This search concerns 14 films with (110) faces, of which one with an ionisation energy within 0.10 eV of 4.70 eV is to be found. Each candidate is evaluated separately in the unnamed code with PBEsol. The mean nearest-neighbour distance of each candidate is known from earlier calculations and is listed below.

| candidate | crystal structure | film | mean nearest-neighbour distance (Å) |
|---|---|---|---|
| ZnMoO4(110) | P2/c | 7.2 Å | 1.8052 |
| In2SbAs(110) | I-42d | 8.9 Å | 2.6731 |
| PbSe(110) | rock salt | 13.1 Å | 2.8845 |
| ZnO(110) | P4_2/mnm | 17.6 Å | 1.9154 |
| ZnTe(110) | zinc blende | 17.3 Å | 2.6014 |
| MgZnO2(110) | P4/mmm | 12.7 Å | 2.1104 |
| SnPb4Se5(110) | I4/mmm | 6.1 Å | 2.7665 |
| ZnCN2(110) | I-42d | 9.3 Å | 1.3963 |
| Pb2SeS(110) | P2/m | 3.7 Å | 2.6734 |
| AlN(110) | zinc blende | 15.5 Å | 1.8661 |
| AlWO4(110) | C2/m | 14.5 Å | 1.8736 |
| ZrTiO4(110) | C2/m | 3.7 Å | 1.8538 |
| Lu2Si2O7(110) | C2/m | 15.8 Å | 1.7304 |
| Sr2ZnAsP(110) | Cmc2_1 | 12.2 Å | 2.6132 |

For films with (110) faces, earlier results indicate that the ionisation energy is mostly lower where the mean nearest-neighbour distance is larger. The candidates are chosen on this basis.

1. Starting with ZnMoO4(110), a value of 7.96 eV was obtained.
2. To bring the value down, the search moved to a larger mean nearest-neighbour distance: PbSe(110), with 2.8845 Å, gave 4.70 eV.

With this result inside the tolerance, the search among the crystals was concluded after two runs.